To find the share of Sn replaced by Si at which HfSn3O8 (Pmmm) has a density of 7.3 g/cm³ (within 0.1 g/cm³), I ran a series of MACE-MPA-0 calculations with MACE. Keep in mind that the available settings are limited to 0, 33.3, 66.7 and 100 %.

The search begins at 100 %, which gives 5.9 g/cm³. The first run used the setting at the very end of the range, and its result was too low, so the search continued with the settings on the only side left, beginning with 33.3 %. It gave 6.9 g/cm³.

A linear estimate from the last two results points to roughly 7 %. Running at 0 %, the nearest setting to that, gives 7.3 g/cm³. That falls within the tolerance, so no further runs are needed.